We seek the biaxial strain in the (0001) plane at which TiGeO4 (P312) has an in-plane stress of 0.234 GPa, to within 0.020 GPa, and we use r2SCAN in VASP 6.6.1 to find it. We can run the calculation only at -1, -0.5, +0.5 and +1 %.

We begin at −1 % and obtain −0.192 GPa.

The value so far is too low. Since more stretching needs more tensile stress, the next run moves to −0.5 %, which gives −0.082 GPa.

Drawing a straight line through the last two results, we expect the target at about +0.94 %. The nearest setting we can use is +1 %, which yields 0.232 GPa.

This lies within the tolerance, and the search ends after three runs.